Target: a volume per atom of 12.23 Å³ for Zn3WN4 (Pmn2_1), within 0.20 Å³. The setting varied is share of Zn replaced by Cd, and each run uses PBEsol in VASP 6.6.1. No settings other than 0, 16.7, 66.7, 83.3 and 100 % are available for calculation.

The first run, at 83.3 %, gives 14.60 Å³. This lies above the target, and one point gives no direction. A second run at 66.7 % returns 14.05 Å³. The straight line through the two most recent runs meets the target at about 12 %. At 16.7 %, the nearest setting, the result is 12.57 Å³. A linear estimate from the last two runs puts the target near 5 %. The closest setting available, 0 %, gives 12.11 Å³. That is close enough to 12.23 Å³, and the search finishes here.